# A worked search: bulk modulus across crystals of space group P3m1 that contain sulfur

Here we search among crystals. There are 10 crystals of space group P3m1 that contain sulfur to choose from. We want a bulk modulus of 81 GPa (within 1 GPa). Each calculation uses SIESTA 5.4.2 with PBE and covers one candidate.

The table below lists the mean nearest-neighbour distance for each candidate. These values come from earlier calculations.

| candidate | mean nearest-neighbour distance (Å) |
|---|---|
| ZnBeS2 | 2.18 |
| Cd6SeS5 | 2.58 |
| ZnHgS2 | 2.44 |
| Zn4TeSeS2 | 2.41 |
| Zn3BeS4 | 2.27 |
| Hg4TeSeS2 | 2.62 |
| MgZn2CdS4 | 2.42 |
| Hg4SeS3 | 2.59 |
| Zn3HgSeS3 | 2.42 |
| Cd3HgSeS3 | 2.60 |

Here a rule from crystals of space group P3m1 that contain sulfur helps. As the mean nearest-neighbour distance goes up, the bulk modulus mostly goes down in these crystals. We choose accordingly.

We start with Hg4SeS3. The result is 66 GPa. To bring the value up, the next candidate has a smaller mean nearest-neighbour distance: Zn4TeSeS2 (2.41 Å). The result is 60 GPa. Zn4TeSeS2 did not behave as the rule of thumb predicts. Its result lies further from the target. So more than the mean nearest-neighbour distance is at play. On to the next step. Since the value is too low, a crystal with a smaller mean nearest-neighbour distance is chosen next. This is ZnBeS2, with 2.18 Å, and it gives 83 GPa. Too high, so the next pick has a larger mean nearest-neighbour distance. That is Zn3BeS4, at 2.27 Å, and it comes out at 81 GPa. That is our crystal. In total we made four runs.